Which of 15 crystals of three elements has a band gap of 4.1 eV, within 0.2 eV? We calculate the band gap for one candidate at a time, with revPBE in GPAW 26.7.0. We did not relax the structures again. They had been relaxed with PBEsol before.

The mean atomic mass is already known for every candidate. The table lists it.

```
candidate          mean atomic mass (u)
Ca3ZnF8 (Cmmm)                     28.1
CaZrO3 (P4mm)                      35.9
TiPb2O4 (I4/mmm)                   75.2
TaAlO4 (P-4m2)                     45.3
LiVBr4 (I4_1md)                    62.9
TiSiO4 (P2)                        23.3
NbFeB (P-62m)                      53.2
CoIrGe (P6_3/mmc)                 107.9
WMoC (P3m1)                        97.3
Zn2HgTe3 (I-4m2)                  119.0
Sn3Te2Se (I4/mmm)                 115.1
Cu2AgAu (P4/mmm)                  108.0
Ta2NbTe6 (C2/m)                   135.6
Ge2SnN4 (P2_1/m)                   45.7
Ga5As3P2 (Cm)                      63.5
```

Earlier results for crystals of three elements show a pattern. Those with a higher mean atomic mass mostly have a smaller band gap. We use this to choose the next candidate.

We begin with Sn3Te2Se and obtain 0.0 eV.

The value is below the target. Next comes CaZrO3, whose mean atomic mass is lower at 35.9 u. The result is 3.5 eV.

This lies below the target. So we move to a lower mean atomic mass. TiSiO4 has 23.3 u and gives 4.1 eV.

With this crystal the search is complete.